## Finding the biaxial strain in the (001) plane that gives SrTiO3 (cubic perovskite) the wanted volume per atom

We look for the biaxial strain in the (001) plane at which SrTiO3 (cubic perovskite) has a volume per atom of 12.068 Å³, within 0.020 Å³, and run PBEsol calculations in VASP to find it. We can run the calculations only at -0.75, 0, +0.75 and +1.5 %.

Starting at +0.75 %, we obtain 11.952 Å³.

The current value is too low. Physics tells us that stretching a crystal usually gives it more volume. On that basis we pick +1.5 % next and get 12.081 Å³. The result falls within the tolerance, and we stop after two runs.